## Selection of indium-doped crystals by change in volume per atom

The objective is to find, among 10 indium-doped crystals, a crystal whose change in volume per atom is 3.03 % within 0.10 %. Each candidate is calculated separately with PET-OMAD-S in UPET. Values of the distance to the site's neighbours from earlier calculations are available for all candidates and are tabulated below.

<table>
<tr><th>candidate</th><th>crystal structure</th><th>defect</th><th>mean distance to neighbours (Å)</th></tr>
<tr><td>SnTe</td><td>I4/mmm</td><td>In-doped, +1% biaxial strain in the (001) plane, cell of 32 atoms</td><td>3.14</td></tr>
<tr><td>PtBiSb</td><td>R3</td><td>In-doped, cell of 24 atoms</td><td>2.77</td></tr>
<tr><td>Cd3GeS4</td><td>R3m</td><td>In-doped, cell of 32 atoms</td><td>2.69</td></tr>
<tr><td>CoPtO2</td><td>R-3m</td><td>In-doped, cell of 28 atoms</td><td>2.09</td></tr>
<tr><td>Pb2SeS</td><td>R-3m</td><td>In-doped, cell of 28 atoms</td><td>2.81</td></tr>
<tr><td>NbMoN2</td><td>P-6m2</td><td>In-doped, cell of 36 atoms</td><td>2.26</td></tr>
<tr><td>Si2Ge3Sn</td><td>P3m1</td><td>In-doped, cell of 24 atoms</td><td>2.58</td></tr>
<tr><td>TiIrO4</td><td>Cmmm</td><td>In-doped, cell of 24 atoms</td><td>2.13</td></tr>
<tr><td>PdPtSi2</td><td>P2_1/m</td><td>In-doped, −3% biaxial strain in the (010) plane, cell of 32 atoms</td><td>2.71</td></tr>
<tr><td>AlGa3Sb4</td><td>P-43m</td><td>In-doped, cell of 32 atoms</td><td>2.78</td></tr>
</table>

The selection relies on a trend seen in earlier results for indium-doped crystals: those with a larger distance to the site's neighbours mostly have a smaller change in volume per atom.

The first candidate is In-doped NbMoN2, whose change in volume per atom comes out as 1.30 %. Since the result falls short of the target, the next candidate should have a smaller distance to the site's neighbours. This is In-doped CoPtO2 (2.09 Å), which gives 4.25 %. The linear estimate based on the last two results corresponds to a distance to the site's neighbours of approximately 2.16 Å. The next candidate is therefore In-doped TiIrO4, with 2.13 Å, which gives 2.38 %. After three runs, no untried candidate lies within the expected range of distance to the site's neighbours, which runs from 2.09 Å to 2.13 Å. The nearest value recorded was 2.38 %, for In-doped TiIrO4. The search therefore ends here without a result.